Which of these 11 crystals of space group P-6m2 has a density of states near the Fermi level of 0.17 states/eV per atom, within 0.02 states/eV per atom? We calculate the density of states near the Fermi level one candidate at a time with PBE+D3(BJ) in CP2K. The atoms sit where a prior PBEsol relaxation put them. The mean atomic mass of each candidate is already known and listed here.

```
candidate  mean atomic mass (u)
AlInAs2                   72.91
Na4SrCS                   31.95
LaGaIn                   107.82
Ag3Sb                    111.34
BiSbS4                    76.50
BiSbSe4                  107.77
Mg4CuAs3                  48.19
LiMg7                     22.13
BiSbTe4                  140.19
CuSn4As3                  95.39
Cd4CuAs3                  92.24
```

In earlier results for crystals of space group P-6m2, the density of states near the Fermi level was mostly higher where the mean atomic mass was higher. This tells us which candidate to try next.

The first calculation, for BiSbS4, gives a density of states near the Fermi level of 0.60 states/eV per atom.

Too high. We move to a lower mean atomic mass and take Na4SrCS, with 31.95 u, which gives 0.18 states/eV per atom.

That matches the target 0.17 states/eV per atom within the tolerance, so this is the crystal we wanted.